# Worked example: choosing among crystals of space group P-6m2 by minimum direct gap

Which of 12 crystals of space group P-6m2 has a minimum direct gap of 1.49 eV, to within 0.04 eV? We calculate the minimum direct gap for one candidate at a time, using r2SCAN in VASP 6.6.1. Before these calculations, the structures were relaxed with PBE+D3(BJ), a different method.

The table below gives the mean atomic mass of each candidate, which is known in advance.

```
candidate,mean atomic mass (u)
InTe,121
WMoS4,68
W3MoS8,75
GaInTe2,110
GaInSe2,86
MoTeSe,101
WMo3S8,61
WMoO4,57
WTeSe,130
WMoSe4,99
Ga2TeSe,87
InSe,97
```

Earlier results for crystals of space group P-6m2 show that mean atomic mass and minimum direct gap mostly move in opposite directions, so that a higher mean atomic mass tends to go with a smaller value of minimum direct gap. We use this to guide the choice among the candidates.

1. The search opens with GaInSe2, whose minimum direct gap is 0.79 eV.
2. We are below the target and therefore move to a lower mean atomic mass. For WMoO4, at 57 u, we find 1.47 eV.

With this result the search ends, since the crystal matches the target of 1.49 eV.